The task is to find the pressure at which the lattice parameter a of WMoS2O2 (P-6m2) reaches 2.939 Å, within 0.002 Å. This is answered by calculations with LDA in VASP. The settings for which runs can be made are limited to 0, 2, 4 and 6 GPa. Values between or beyond these cannot be calculated.

The initial calculation at 6 GPa yields 2.917 Å. The result so far is too low, and since pressure usually shortens the lattice parameters, the setting 2 GPa is the appropriate next step. It gives 2.933 Å. The straight line through the two most recent results meets the target at roughly 0.5 GPa. At 0 GPa, the nearest setting available, the result is 2.942 Å. Neither 0 GPa nor 2 GPa gives a result within the tolerance, although the target of 2.939 Å lies between them and they are neighbours among the available settings. The nearer one is 0 GPa, with 2.942 Å. By linear interpolation, the target would be reached at about 0.7 GPa.

The table below summarises every run described so far, arranged in the order of execution.

| pressure (GPa) | a (Å) |
|---|---|
| 6 | 2.917 |
| 2 | 2.933 |
| 0 | 2.942 |